Task: among 8 crystals of space group I4_1/amd, find one whose maximum zone-centre phonon frequency without LO shift is 634 cm⁻¹, within 10 cm⁻¹. Candidates are computed one after another. We use PET-OMAD-S in UPET 0.3.1.

The table gives the mean nearest-neighbour distance for each candidate. These values come from earlier calculations.

```
candidate  mean nearest-neighbour distance (Å)
ZrNbN2                                  2.2220
CaWO4                                   1.8776
WB                                      2.0978
GeO2                                    1.8745
LuTaO4                                  1.9075
LaVO4                                   1.8381
TaGaO4                                  1.8435
LiAg                                    2.7664
```

Among crystals of space group I4_1/amd, a larger mean nearest-neighbour distance mostly goes with a lower maximum zone-centre phonon frequency without LO shift. Earlier results show this. We use it to pick the next candidate. The first calculation is for LaVO4. It yields 842 cm⁻¹. The result lies above the target. So we move to a larger mean nearest-neighbour distance. WB, with 2.0978 Å, gives 631 cm⁻¹. The result meets 634 cm⁻¹. So this crystal is the answer.